Sought: a crystal among 13 crystals that contain tin whose mean nearest-neighbour distance is 2.68 Å, within 0.04 Å. The mean nearest-neighbour distance is obtained with SevenNet-0 in SevenNet 0.13.0, for one candidate at a time. For all candidates, the mean atomic mass is known beforehand. The values are listed below.

```json
[
  {"candidate": "MgZnGeSnO6 (R3)", "mean atomic mass (u)": 37.70},
  {"candidate": "Si6GeSnO16 (C2)", "mean atomic mass (u)": 25.66},
  {"candidate": "BaAg2SnS4 (I222)", "mean atomic mass (u)": 75.00},
  {"candidate": "Zr2Sn2Te3SeS4 (Cm)", "mean atomic mass (u)": 84.16},
  {"candidate": "Sr2ZrSnO6 (Fm-3m)", "mean atomic mass (u)": 48.12},
  {"candidate": "Cu4SiSnO8 (P2/m)", "mean atomic mass (u)": 37.78},
  {"candidate": "SiGe2SnO8 (C2)", "mean atomic mass (u)": 35.00},
  {"candidate": "HfSnPb2O6 (I4mm)", "mean atomic mass (u)": 80.76},
  {"candidate": "Sc2SnPbO6 (R3)", "mean atomic mass (u)": 51.18},
  {"candidate": "Si2Ge3Sn3 (P3m1)", "mean atomic mass (u)": 78.77},
  {"candidate": "Ca2NbSnO6 (P4/mmm)", "mean atomic mass (u)": 38.78},
  {"candidate": "Sn2NO (R-3m)", "mean atomic mass (u)": 66.86},
  {"candidate": "CuAgPdSn (Pm)", "mean atomic mass (u)": 99.14}
]
```

Earlier results for crystals that contain tin show that those with a higher mean atomic mass mostly have a larger mean nearest-neighbour distance. This was used to guide the choice of candidates. First, Si6GeSnO16 is calculated, giving a mean nearest-neighbour distance of 1.65 Å. A crystal with a higher mean atomic mass is required, as the last value is too low. CuAgPdSn, whose mean atomic mass is 99.14 u, yields 2.76 Å. A crystal with a lower mean atomic mass is required, as the last value is too high. Zr2Sn2Te3SeS4, whose mean atomic mass is 84.16 u, yields 2.68 Å. The target 2.68 Å is thereby met, so this crystal was taken as the one looked for.